To identify which of 10 crystals with the cubic Laves structure reaches an elastic constant C11 of 107.0 GPa within 8.0 GPa, the elastic constant C11 is calculated candidate by candidate with r2SCAN as implemented in the unnamed code.

The mean nearest-neighbour distance of each candidate, known from earlier calculations, is listed in the following table.

```
candidate,mean nearest-neighbour distance (Å)
V2Mo,2.609
LaMg2,3.288
HfZn2,2.723
ZrZn2,2.744
LuNi2,2.618
TiZn2,2.646
NbZn2,2.643
SrAl2,3.090
ThCo2,2.682
NaCu2,2.670
```

In earlier results for crystals with the cubic Laves structure, crystals with a larger mean nearest-neighbour distance were mostly found to have a lower elastic constant C11, and this was taken into account in choosing the next candidate.

The first crystal examined is HfZn2, and its elastic constant C11 is 212.7 GPa. The result lies above the target. Accordingly, SrAl2, whose mean nearest-neighbour distance of 3.090 Å is larger, is calculated next and gives 104.2 GPa. This crystal is therefore the one that was sought, and the search was concluded after two runs.